Setting the surface energy of AlGaO3 (C2/m) through the thickness of a film with (001) faces

The task is set for AlGaO3 (C2/m). At which thickness of a film with (001) faces does its surface energy come to 1.335 J/m², within 0.001 J/m²? Calculations with PBEsol in Quantum ESPRESSO are used to answer this. Runs are possible only at 5.6, 11.1, 16.7 and 22.2 Å.

At 11.1 Å, a first value of 1.322 J/m² is obtained.

This is too low. From one run, the direction is not known. So a second run is made at 5.6 Å. It gives 0.938 J/m².

That step led away from the target. The next run is made at 16.7 Å, giving 1.333 J/m².

The direction was right, but the step was too short. The next run is made at 22.2 Å. The result is 1.335 J/m².

The target of 1.335 J/m² is therefore reached within the tolerance. The search stops here.

The following table shows all runs described so far. Earlier runs are placed first.

| thickness (Å) | surface energy (J/m²) |
|---|---|
| 11.1 | 1.322 |
| 5.6 | 0.938 |
| 16.7 | 1.333 |
| 22.2 | 1.335 |